Calculations with PBEsol, performed in CP2K 2026.2, are used to locate the biaxial strain in the (001) plane at which HfTiPb2O6 (P4mm) has an in-plane stress of -2.598 GPa, within 0.500 GPa. Within this study, a crystal can be computed at -2, -1, +1 and +2 % only.

An initial run is made at +1 %, and it gives 2.659 GPa.

It is well established that more stretching needs more tensile stress. As the current result was too high, the setting -1 % was the sensible next choice, and it returned -2.581 GPa.

This meets the target within the tolerance, and two runs were needed in all.